## Finding the biaxial strain in the (001) plane that gives TaIr3 (Cu3Au type) a chosen minimum optical phonon frequency

Using PBEsol in VASP, I searched for the biaxial strain in the (001) plane at which TaIr3 (Cu3Au type) has a minimum optical phonon frequency of 116.48 cm⁻¹, with a tolerance of 1.00 cm⁻¹. For this part of the report, the only settings that could be modelled were 0, +0.75, +1.5 and +2.25 %.

Starting at 0 % gives a value of 130.00 cm⁻¹. The first run used the setting at one end of the available range, and the value it gave was too high. This meant that only the settings on one side of it were left to try, so the next run used +0.75 %, which gave 123.89 cm⁻¹. A linear estimate from the last two runs puts the target at roughly +1.66 %, so the next run was at +1.5 %, the closest setting available. It gives 117.03 cm⁻¹. The result is within the tolerance of the target, so the search finished after three runs.